Elastic constant C11 among crystals that contain copper

We have 11 crystals that contain copper. We want one whose elastic constant C11 is 52.30 GPa, give or take 10.00 GPa. Candidates are calculated one by one with MACE-MPA-0 in MACE 0.3.16. Earlier calculations give the volume per atom of each candidate. They are listed below.

<table>
<tr><th>candidate</th><th>volume per atom (Å³)</th></tr>
<tr><td>GaCuO2 (P6_3/mmc)</td><td>11.5</td></tr>
<tr><td>Ti2GaCuSe6 (R3)</td><td>21.1</td></tr>
<tr><td>Co2Cu (P-3m1)</td><td>11.2</td></tr>
<tr><td>Ta2Al3Cu (R-3m)</td><td>15.0</td></tr>
<tr><td>CuAgPtSn (F-43m)</td><td>16.9</td></tr>
<tr><td>Mg3Zn2CuO6 (P3m1)</td><td>12.2</td></tr>
<tr><td>NiCu5O8 (R-3m)</td><td>10.2</td></tr>
<tr><td>Cu2Si (P-62m)</td><td>12.3</td></tr>
<tr><td>Ti2GaCuS6 (R3)</td><td>18.2</td></tr>
<tr><td>MgCu2SiS4 (P-3m1)</td><td>19.7</td></tr>
<tr><td>NiCuIr2 (I4/mmm)</td><td>13.0</td></tr>
</table>

Among crystals that contain copper, a larger volume per atom mostly goes with a lower elastic constant C11. We use this to choose the next candidate.

Start with NiCu5O8. The calculated elastic constant C11 is 214.41 GPa. Too high. The next candidate should have a larger volume per atom. We take Ta2Al3Cu (15.0 Å³), which gives 319.28 GPa. So Ta2Al3Cu moved us away from the target. The rule of thumb fails here, and the volume per atom is not the whole story. The search goes on. A larger volume per atom should bring the value down. So we try MgCu2SiS4, at 19.7 Å³. The result is 51.66 GPa. With 51.66 GPa, MgCu2SiS4 is on target. We needed three runs.